Tuning the in-plane stress of Ba2HfTiO6 (P4/mmm) through the biaxial strain in the (110) plane

My goal was an in-plane stress of -3.57 GPa for Ba2HfTiO6 (P4/mmm), within 0.60 GPa, by adjusting the biaxial strain in the (110) plane. I did the calculations in VASP at the LDA level. The settings available to me are -1.6, -0.8, +0.8 and +1.6 %, and nothing in between.

At +0.8 %, the first result was 2.99 GPa. The last result was too high, and since more stretching needs more tensile stress, -0.8 % was the sensible next setting. That run gave -3.17 GPa. That falls within the tolerance, so I did not need further runs. It took two runs in all.